Out of 13 crystals of space group P-42m, the aim was to find one with a maximum zone-centre phonon frequency without LO shift of 335.8 cm⁻¹, allowing 20.0 cm⁻¹. Candidates were calculated one after another with PET-OMat-S in UPET 0.3.1. Each candidate's volume per atom had been calculated earlier. The values were as follows.

| candidate | volume per atom (Å³) |
|---|---|
| Ag2AuAsS4 | 23.12 |
| Al4SbAs2P | 24.40 |
| YAl2InN4 | 13.66 |
| MgZn5P4 | 19.22 |
| Al4As2PN | 18.85 |
| Mg3Cd3P4 | 23.11 |
| Mg3Cd3As4 | 25.58 |
| Si14SnC | 19.58 |
| ZrHf2TiO8 | 10.96 |
| AlGa2BN4 | 9.83 |
| In4As2PN | 24.93 |
| ScAl2InN4 | 12.84 |
| Mg3Cd3Sb4 | 31.16 |

For crystals of space group P-42m, earlier results indicated that a larger volume per atom mostly went with a lower maximum zone-centre phonon frequency without LO shift. We used this to choose among the candidates.

For the first candidate, Mg3Cd3Sb4, the calculation gave 230.5 cm⁻¹. The last value fell short of the target, so Mg3Cd3As4, with its smaller volume per atom of 25.58 Å³, was calculated next, giving 278.8 cm⁻¹. From the last two results, a linear estimate gave a volume per atom of about 18.99 Å³. Of those not yet calculated, Al4As2PN was nearest at 18.85 Å³. It gave 476.1 cm⁻¹. Treating the last two results as lying on a straight line suggested a volume per atom of about 23.64 Å³, so Ag2AuAsS4, with 23.12 Å³, was calculated next, yielding 311.6 cm⁻¹. Drawing a straight line through the last two results, we estimated that the target lay at a volume per atom of about 22.49 Å³. The closest remaining candidate was Mg3Cd3P4 (23.11 Å³), which gave 322.6 cm⁻¹. This crystal met the target within the tolerance, and the search ended after five runs.